### Finding the biaxial strain in the (110) plane that gives TaN (I4_1md) a target density

For TaN (I4_1md), we search for the biaxial strain in the (110) plane that gives a density of 14.91 g/cm³ within 0.02 g/cm³, using PBE in ABINIT. The data set contains runs at -1.5, -1, -0.5 and 0 % only.

The first run, at -1.5 %, gives 15.15 g/cm³. The value so far is too high. Since stretching a crystal usually lowers its density, the search moves to -1 %, which gives 15.04 g/cm³. A straight line through the two latest runs hits the target at roughly -0.41 %. At -0.5 %, the nearest available setting, the result is 14.92 g/cm³. The result is close enough to the target, and no further run is needed.